Finding a crystal with a wanted mean nearest-neighbour distance among crystals that contain copper

Using PBE in VASP 6.6.1, we will calculate the mean nearest-neighbour distance of 11 crystals that contain copper one by one until we find one at 2.026 Å, allowing a deviation of 0.030 Å.

To guide the choice, the table below gives the known mean atomic mass for every candidate.

| candidate | structure | mean atomic mass (u) |
|---|---|---|
| CuAgGeO3 | Pmm2 | 48.67 |
| InCu2BiSb2 | R3m | 115.74 |
| Zn2CuO3 | Imm2 | 40.38 |
| La2CoCuSb4 | P-4m2 | 110.92 |
| ScCuS2 | P3m1 | 43.16 |
| AlCuAg | Imm2 | 66.13 |
| MgCuF4 | Cmmm | 27.31 |
| NiCuSn2 | P3m1 | 89.91 |
| Cu3CS | Amm2 | 46.94 |
| Zn2CdCu2O5 | R3m | 45.03 |
| Cu2H2SO | Pm | 29.53 |

For crystals that contain copper, earlier results show a common pattern: when the mean atomic mass is higher, the mean nearest-neighbour distance is mostly larger as well. Let's use that to pick candidates. To start, we calculate Cu2H2SO and obtain 1.487 Å. Because the result is too low, we choose AlCuAg, whose mean atomic mass of 66.13 u is higher. Its result is 2.624 Å. A straight line through the last two results puts the target at a mean atomic mass of about 46.88 u. Among the crystals left, Cu3CS comes nearest (46.94 u), and it gives 2.073 Å. Next, we draw a straight line through the last two results. It meets the target near a mean atomic mass of 45.30 u, so we take Zn2CdCu2O5, the closest remaining candidate at 45.03 u, and get 2.007 Å. Here we have found the crystal we wanted, after four runs.